Calculations with HSE06 in the unnamed code seek the strain along [001] under uniaxial stress at which the mean nearest-neighbour distance of PtMo (Pmma) equals 2.716 Å, within 0.001 Å. Calculations are available only at -1, -0.5, 0, +0.5 and +1 %.

At 0 %, the first result is 2.712 Å. The result is too low. A second run at +0.5 % shows the direction. It gives 2.709 Å.

A straight line through the last two runs reaches the target at about -0.67 %. The nearest available setting is -0.5 %. It gives 2.715 Å. The result lies within the tolerance. No further runs were needed.